At which biaxial strain in the (100) plane does Sr2HfTiO6 (Pmm2) reach an in-plane stress of 5.55 GPa, within 0.80 GPa? We settle this with PET-OMat-S calculations done in UPET. Only the settings -3, -1.5, +1.5 and +3 % are available for runs.

At −1.5 %, the starting point, the result is −4.83 GPa. Our current value was too low. Physics helps here: more stretching needs more tensile stress. That fixes the side of the next setting, +1.5 %, and the run there gave 3.48 GPa.

We are closer but not there yet, so we continued in the same direction to +3 %. It gives 5.98 GPa. This lies close enough to the target value of 5.55 GPa, so no further runs are needed. Between the runs, an interpolation suggests that 5.55 GPa would be hit at about +2.74 %.